# Which of the crystals that contain yttrium comes closest to the wanted maximum zone-centre phonon frequency without LO shift

Which of 10 crystals that contain yttrium has a maximum zone-centre phonon frequency without LO shift of 591.93 cm⁻¹, within 20.00 cm⁻¹? The maximum zone-centre phonon frequency without LO shift is calculated with PET-OMat-S in UPET 0.3.1, one candidate at a time. For all candidates, the mean atomic mass is known in advance. The values are as follows.

| candidate | structure | mean atomic mass (u) |
|---|---|---|
| Y3Al4N7 | C2/m | 33.76 |
| YAl2N3 | P3m1 | 30.82 |
| YV3O6 | R3 | 33.77 |
| Y4Se3 | R-3m | 84.65 |
| YSc4InN6 | P4mm | 38.97 |
| CaY2Ge2 | P4/mbm | 72.63 |
| LiY2ZnIn2 | P-6m2 | 79.96 |
| YSc2N3 | P2_1/m | 36.81 |
| Y3Sc3GaN7 | R3m | 40.67 |
| YAu | CsCl type | 142.94 |

The choice is guided by earlier results for crystals that contain yttrium. In these, a higher mean atomic mass mostly accompanies a lower maximum zone-centre phonon frequency without LO shift.

The search starts with LiY2ZnIn2, which gives 389.58 cm⁻¹.

The value lies below the target. Next comes Y3Sc3GaN7, which has a lower mean atomic mass, namely 40.67 u, and gives 596.41 cm⁻¹.

The target was 591.93 cm⁻¹. This crystal meets it within the tolerance, so the search stops here.